One candidate at a time, the mean nearest-neighbour distance is calculated with rev-vdW-DF2 in VASP until one of 10 crystals of four elements gives 2.6220 Å within 0.0300 Å. Each candidate's mean atomic mass is already available:

```
candidate,mean atomic mass (u)
Zr2Si3GeC4 (P3m1),38.7
W3MoSe7S (P3m1),102.7
AlBPN (P-6m2),20.7
Nb2W2Te7Se (Pm),127.1
Si4GeSnC4 (P3m1),35.2
Si5Ge3Sn2C4 (R3m),46.0
FeReSe2S2 (P3m1),77.4
ZrPt2SnS8 (P2),71.4
TaSi4SnC4 (R3m),46.0
CuBiSCl2 (Cmcm),75.1
```

For crystals of four elements, mean atomic mass and mean nearest-neighbour distance have mostly risen together in earlier results: a higher mean atomic mass, a larger mean nearest-neighbour distance. Candidates are picked accordingly. The first candidate, Si5Ge3Sn2C4, gives 2.1132 Å. A higher mean atomic mass should raise the result. Candidate W3MoSe7S (102.7 u) gives 2.5234 Å. From a linear estimate the target lies at a mean atomic mass of about 116.3 u. Nb2W2Te7Se, with 127.1 u, comes nearest of those left and gives 2.7277 Å. End of search, three runs in total. By the results and the rule used to choose candidates, the mean atomic mass sought lies between 102.7 u and 127.1 u. No untried candidate has a mean atomic mass in this window. Closest: W3MoSe7S, with 2.5234 Å.